The task is to find which of 12 crystals that contain potassium has an electronic permittivity of 5.82, within 0.20. The electronic permittivity is calculated for one candidate at a time with LDA in Quantum ESPRESSO. For each candidate, the minimum direct gap from earlier calculations is given in the following table.

```
candidate	minimum direct gap (eV)
K2O (antifluorite)	2.7
K2TaNbO6 (Fm-3m)	1.8
K2Se (antifluorite)	2.3
K2S (antifluorite)	2.6
KNaH2 (P4/mmm)	2.4
KMgSb (P4/nmm)	1.3
KNbO3 (P4mm)	2.4
K2SiF6 (Fm-3m)	7.8
KLaO2 (R-3m)	3.6
K3NaS2 (Fd-3m)	1.7
KHF2 (I4/mcm)	7.3
KTaO3 (cubic perovskite)	2.7
```

Among crystals that contain potassium, a larger minimum direct gap has in earlier results mostly gone with a lower electronic permittivity, and the choice is made accordingly. Starting with KHF2, the calculated electronic permittivity is 2.03. The result is too low. The next candidate therefore has a smaller minimum direct gap: K2O, at 2.7 eV, which gives 3.22. With the value too low, the next choice is KMgSb, whose minimum direct gap of 1.3 eV is smaller. The calculation gives 7.82. A straight line through the last two results places the target at a minimum direct gap of about 1.9 eV. Of the remaining candidates, K2TaNbO6 comes closest, at 1.8 eV, and gives 5.89. With this result the target of 5.82 is met within the tolerance, and the search among the crystals ends here.